## Setting the product of resistivity and mean free path of HfN (rock salt) by varying the pressure

At what pressure does the product of resistivity and mean free path of HfN (rock salt) reach 6.467 ×10⁻¹⁶ Ω m², to within 0.004 ×10⁻¹⁶ Ω m²? We answer this with PBEsol calculations in ABINIT. Calculations are available only at 0, 1.5, 3 and 6 GPa, so the answer has to be one of these settings.

A first calculation at 0 GPa yields 6.491 ×10⁻¹⁶ Ω m². The first run used a setting at the end of the available range, and its result was too high. Only settings on one side therefore remain, and the next to try is 1.5 GPa, which gives 6.469 ×10⁻¹⁶ Ω m². Since this is within the tolerance of the target value, the search is complete after two runs.